Candidates: 13 crystals that contain zinc. Target bulk modulus: 132.69 GPa, within 2.00 GPa. Method: rigid-ion Morse in LAMMPS, one candidate at a time. The volume per atom of every candidate is known from earlier calculations. It is listed below.

```
candidate       structure  volume per atom (Å³)
MgZnO2               R-3m                  9.29
Mg2Zn2Ge3SnO12         R3                 10.20
CaZn5O6              P31m                 12.52
ZnNiO2                 Cm                 11.77
Ca3ZnO4             Pm-3m                 12.81
Ca2ZnO3              Immm                 12.18
MgZnO2               Cmmm                 12.38
Mg5Zn2O7           I4/mmm                  9.39
MgZnO2              P-4m2                 11.88
CaZnSn2O6              R3                 12.27
Mg3ZnSiGeO8          P3m1                 11.01
MgZn6O7                Cm                 11.72
Mg3ZnO4              Cmmm                  9.41
```

Among crystals that contain zinc, a larger volume per atom mostly goes with a lower bulk modulus. Earlier results show this. The choice of candidate follows it. The opening candidate, Mg2Zn2Ge3SnO12, yields 177.24 GPa. That is too high. The next candidate has a larger volume per atom: CaZn5O6, at 12.52 Å³. It gives 132.64 GPa. This is the crystal sought. The search ends after two runs.